At which biaxial strain in the (0001) plane does the mean nearest-neighbour distance of Ti6AlSiC4 (P-6m2) come to 2.2289 Å, within 0.0010 Å? I answered this with PBEsol calculations in Quantum ESPRESSO. The settings are limited to 0, +1, +2 and +3 %, so any run has to use one of them.

The first run, at 0 %, gave 2.2009 Å.

The current value is too low. Stretching a crystal usually moves its atoms apart, so I chose +2 % as the next setting. It gave 2.2192 Å.

The last two runs put the target at about +3.1 % on a straight line. At +3 %, the nearest available setting, I got 2.2287 Å.

Since this lies within the tolerance, no further runs were needed. The search took three runs in total.